The question is which pressure gives WAsO4 (I4_1/a) a density of 8.448 g/cm³, allowing a deviation of 0.060 g/cm³. I answer it with VASP, at the PBEsol level. Only the settings 0, 2, 4 and 8 GPa are open to calculation.

I start at 0 GPa and obtain 8.042 g/cm³. Because pressure raises the density, a value that is too low tells me which side to search. I choose 2 GPa and obtain 8.233 g/cm³. The linear estimate through the last two points is 4.3 GPa. Taking the nearest available setting, 4 GPa, I obtain 8.421 g/cm³. This result lies close enough to 8.448 g/cm³, and the search ends after three runs.